The aim is to find, among 13 crystals of space group P6_3/mmc, one with a band gap of 2.439 eV (tolerance 0.200 eV). Each candidate is calculated in turn with mBJ in VASP. The structures had been relaxed with PBE beforehand.

Mean atomic mass is available for all candidates beforehand:

```json
[
  {"candidate": "LuAlO3", "mean atomic mass (u)": 50},
  {"candidate": "ScGaO3", "mean atomic mass (u)": 33},
  {"candidate": "LiAgF2", "mean atomic mass (u)": 38},
  {"candidate": "LuInO3", "mean atomic mass (u)": 68},
  {"candidate": "YAlO3", "mean atomic mass (u)": 33},
  {"candidate": "NaBeAs", "mean atomic mass (u)": 36},
  {"candidate": "GaInO3", "mean atomic mass (u)": 47},
  {"candidate": "ScInSe3", "mean atomic mass (u)": 79},
  {"candidate": "AlAuS2", "mean atomic mass (u)": 72},
  {"candidate": "AlAuSe2", "mean atomic mass (u)": 95},
  {"candidate": "GaInO2", "mean atomic mass (u)": 54},
  {"candidate": "NaLiTe2", "mean atomic mass (u)": 71},
  {"candidate": "AlInO3", "mean atomic mass (u)": 38}
]
```

Among crystals of space group P6_3/mmc, a higher mean atomic mass has mostly gone with a smaller band gap in earlier results, so the search uses that.

ScInSe3 first: 0.848 eV. The result is too low. LuInO3, whose mean atomic mass is 68 u and so lower, gives 3.723 eV. A straight line through the last two results puts the target at a mean atomic mass of about 73 u. The closest remaining candidate is AlAuS2 (72 u), which gives 2.501 eV. That is close enough to 2.439 eV to be within the tolerance, so this crystal is the one sought.